Adjusting the share of Ge replaced by C to set the distance to the site's neighbours of Si2Ge3Sn (I-4m2)

We sought the share of Ge replaced by C at which the distance to the site's neighbours of Si2Ge3Sn (I-4m2) reaches 2.233 Å, within 0.090 Å, using SevenNet-0 calculations in SevenNet 0.13.0. Runs can be carried out only at 0, 3.7, 6.67 and 16.67 %, with no intermediate settings.

The first run, at 3.7 %, gives 1.999 Å.

As the value falls short of the target and one run alone gives no indication of direction, we tried 6.67 % next and obtained 1.982 Å.

The last step went in the wrong direction, so the next run was made on the other side, at 0 %, giving 2.450 Å.

Between the neighbouring settings 0 % and 3.7 %, the result passes through the target of 2.233 Å, yet neither of them lies within the tolerance. The setting 0 % comes closest, giving 2.450 Å, and a straight line between the two results reaches the target at about 1.8 %.